The mean nearest-neighbour distance of BP (wurtzite) should reach 1.921 Å, within 0.001 Å. The thickness of a film with (10-10) faces needed for this is found from PBE calculations in Quantum ESPRESSO. Calculations are available only at the following settings: 8.3, 11.1, 13.9 and 16.6 Å.

The search begins at 16.6 Å, with a result of 1.935 Å. Because the first setting lay at the limit of the range and the value came out too high, only one side is left to search. The run at 11.1 Å gives 1.921 Å. The result meets the target of 1.921 Å within the tolerance, so no further run is needed. The search took two runs.